The search covers 10 crystals that contain tungsten and stops at one whose volume per atom is 16.4 Å³, within 0.1 Å³. Calculations use SCAN in VASP 6.6.1, one candidate per run. The known mean atomic mass of the candidates is as follows.

\begin{tabular}{lrr}
\hline
candidate & structure & mean atomic mass (u) \\
\hline
TiNbW2C4 & Pmm2 & 70 \\
TiW & Cmmm & 116 \\
TaW & CsCl type & 182 \\
Nb2W2Mo & I4/mmm & 130 \\
CaWO4 & I4\_1/a & 48 \\
TaCr2WP4 & Amm2 & 74 \\
WMoSi2Ge2 & Cm & 80 \\
CoW & CsCl type & 121 \\
Ru2WMo & P4/mmm & 120 \\
Hf2WMoO10 & Pm & 57 \\
\hline
\end{tabular}

Earlier results for crystals that contain tungsten show that those with a higher mean atomic mass mostly have a larger volume per atom. The search uses this to choose the next candidate. The first run, for CoW, yields a volume per atom of 13.2 Å³. With the value too low, TaW follows, with a higher mean atomic mass of 182 u. It yields 16.4 Å³. The search ends with TaW, whose result of 16.4 Å³ meets the target.